At which biaxial strain in the (0001) plane does the mean nearest-neighbour distance of Ga3In4As5P2 (R3m) come to 2.5216 Å, within 0.0020 Å? Calculations with MACE-MPA-0 in MACE 0.3.16 are used to answer this. Calculations are available only at the following settings: -2.4, -1.2, 0, +1.2 and +2.4 %.

The first run, at +2.4 %, gives 2.5633 Å. As the result to date is too high, and because stretching a crystal usually moves its atoms apart, the search moves to +1.2 %. This gives 2.5532 Å.

Drawing a straight line through the last two results gives about −2.6 % for the target. The run is made at −2.4 %, the nearest available setting, and yields 2.5222 Å. This is within the tolerance, and the search ends after three runs.